Target: formation energy of −1.4762 eV/atom, tolerance 0.0700 eV/atom, among 12 crystals of three elements. Formation energy is computed per candidate, using PBE+D3 in SIESTA 5.4.2.

Available beforehand: mean atomic mass for every candidate.

| candidate | mean atomic mass (u) |
|---|---|
| CsClO3 (R3m) | 43 |
| Bi2SO2 (R-3m) | 96 |
| Hg7Se2S5 (I-4m2) | 123 |
| Ga5SbAs4 (Cm) | 77 |
| MgHgI4 (P-4m2) | 122 |
| SnPbO3 (R3c) | 75 |
| LiAgF2 (R-3m) | 38 |
| ZnPO3 (R3) | 29 |
| LuInO3 (P6_3/mmc) | 68 |
| CdIBr (P3m1) | 106 |
| BiSbTe3 (C2/m) | 143 |
| MgSnO2 (P4mm) | 44 |

Among crystals of three elements, earlier results link a higher mean atomic mass to a higher formation energy in most cases. The search uses this to pick the next candidate.

1. Run 1, LuInO3: −2.6595 eV/atom.
2. This lies below the target. A crystal with a higher mean atomic mass is tried next: Hg7Se2S5, at 123 u. The result is −0.3080 eV/atom.
3. The last two points, joined by a straight line, reach the target at mean atomic mass ≈ 96 u. Next Bi2SO2 (96 u): −0.7895 eV/atom.
4. This is too high, so a crystal with a lower mean atomic mass comes next: SnPbO3, whose mean atomic mass is 75 u. It gives −1.4790 eV/atom.

Match found after four runs: this is the crystal that was sought.